At which biaxial strain in the (0001) plane does the band gap of GaSe (P6_3/mmc) come to 0.3 eV, within 0.1 eV? Calculations with PBE+D3(BJ) in GPAW are used to answer this. The available settings are limited to -2.4, -1.2, 0, +1.2 and +2.4 %.

The first run, at 0 %, gives 0.8 eV. This is above the target, and one run does not show which direction lowers it, so a second run is made at -1.2 %. It gives 1.1 eV. Fitting a straight line to the last two results puts the target near +2.0 %. The run is made at +2.4 %, the nearest available setting, giving 0.3 eV. This meets the target: at +2.4 %, the result is 0.3 eV, after three runs in total.